The question to be answered is which of 8 crystals of space group P2_1 has a transverse speed of sound of 3.229 km/s, within 0.060 km/s. The transverse speed of sound is calculated for one candidate at a time with MACE-MPA-0 in MACE 0.3.16.

Values of mean atomic mass, already available for all candidates, are listed here.

```json
[
  {"candidate": "CoIrSi2", "mean atomic mass (u)": 77},
  {"candidate": "TiNbNO3", "mean atomic mass (u)": 34},
  {"candidate": "HfSi2GeO8", "mean atomic mass (u)": 36},
  {"candidate": "CoPdSi2", "mean atomic mass (u)": 55},
  {"candidate": "ZrNbNO3", "mean atomic mass (u)": 41},
  {"candidate": "HfNbNO3", "mean atomic mass (u)": 56},
  {"candidate": "Fe2BSb", "mean atomic mass (u)": 61},
  {"candidate": "Pd2TeSe3", "mean atomic mass (u)": 96}
]
```

Among crystals of space group P2_1, a higher mean atomic mass has mostly been found to go with a lower transverse speed of sound. The choice of candidates is guided accordingly.

The first candidate chosen is ZrNbNO3. Its transverse speed of sound is calculated as 3.776 km/s.

A value above the target calls for a crystal with a higher mean atomic mass. The choice falls on HfNbNO3 (56 u), which yields 3.169 km/s.

This crystal is therefore the one sought, and the search is ended.